A crystal with a mean nearest-neighbour distance of 1.65 Å, within 0.02 Å, is sought among 10 crystals that contain boron. One candidate at a time is calculated with PBEsol in ABINIT. For all candidates, the mean atomic mass is known in advance, as listed below.

```
candidate        mean atomic mass (u)
AlBBiAs (P3m1)                     80
AlGaBN3 (P3m1)                     25
InBN2 (R3m)                        38
AlBN2 (Pmn2_1)                     16
LuY2B6 (R-3m)                      46
LaNiBN (P4/nmm)                    56
Ga3BP4 (P-43m)                     43
CaNiBN (P4/nmm)                    31
AlGa2BP2N2 (Pm)                    33
AlB2N3 (P3m1)                      15
```

We rely on a trend found in earlier results for crystals that contain boron. A higher mean atomic mass there mostly comes with a larger mean nearest-neighbour distance. This trend informs which candidate to try. For LaNiBN, the first candidate, the mean nearest-neighbour distance is 1.88 Å. The result is above the target. A lower mean atomic mass is chosen next: InBN2, with 38 u, which gives 1.70 Å. The last two results, joined by a straight line, point to a mean atomic mass of about 33 u. AlGa2BP2N2 is nearest among those left (33 u) and gives 1.86 Å. The value for AlGa2BP2N2 went the wrong way. This shows that the mean atomic mass is not the only factor. Since the value is too high, AlB2N3 is taken next for its lower mean atomic mass of 15 u. The result is 1.59 Å. A straight line through the last two results puts the target at a mean atomic mass of about 19 u. Of the remaining candidates, AlBN2 comes nearest, with 16 u. It gives 1.64 Å. This crystal meets the target within the tolerance. The search is complete.